# Matching a set Debye temperature among crystals of space group Pmm2

The task is to find, among 12 crystals of space group Pmm2, one whose Debye temperature is 334.05 K within 10.00 K. Calculations use SevenNet-0 in SevenNet 0.13.0, one crystal at a time. The mean nearest-neighbour distance of each candidate, known from earlier calculations:

```
candidate    mean nearest-neighbour distance (Å)
ZrMoN2                                      2.23
HfMoN2                                      2.21
BaSrHfTiO6                                  2.13
TiMoN2                                      2.15
MnCo2Ni                                     2.45
GaAl3As4                                    2.48
TaNbP2                                      2.54
K2In2TeSO2                                  2.41
MnFe2Ni2Pt3                                 2.54
Ta3Nb3As2P4                                 2.53
NbMoN2                                      2.21
GaIn7N8                                     2.13
```

Among crystals of space group Pmm2, a larger mean nearest-neighbour distance has mostly gone with a lower Debye temperature in earlier results, and the choice follows this.

TiMoN2 is run first and yields 637.42 K.

Too high. Next comes Ta3Nb3As2P4, with a larger mean nearest-neighbour distance of 2.53 Å, giving 339.58 K.

This is the crystal that was sought, and the search ends.